Which of these 13 crystals of space group P-4m2 has a volume per atom of 12.490 Å³, within 0.500 Å³? To find out, I calculate the volume per atom for one candidate at a time with PBEsol in the unnamed code. The mean atomic mass of each candidate is already known and is listed below.

| candidate | mean atomic mass (u) |
|---|---|
| Al3AuAs2Se2 | 73.21 |
| TaSiC2 | 58.26 |
| La2MnCoPb2 | 134.35 |
| AlGa7As8 | 69.65 |
| NbV5Ni2 | 58.13 |
| AlGa7P8 | 47.68 |
| AlGa7N8 | 39.19 |
| Au8GePb3 | 189.17 |
| MgHgTe2 | 120.02 |
| ZrTiCo2Sb2 | 83.41 |
| Hf2AgSb3 | 138.36 |
| TaIr2Mo5 | 130.64 |
| Ti2NiPtGe2 | 82.46 |

The choice was guided by earlier results for crystals of space group P-4m2, where those with a higher mean atomic mass mostly had a larger volume per atom.

1. The first calculation, for Ti2NiPtGe2, gave 15.966 Å³.
2. The result lies above the target. The next candidate was NbV5Ni2, with a lower mean atomic mass of 58.13 u, and it gave 12.888 Å³.

With 12.888 Å³, NbV5Ni2 meets the target of 12.490 Å³. In all, this took two runs.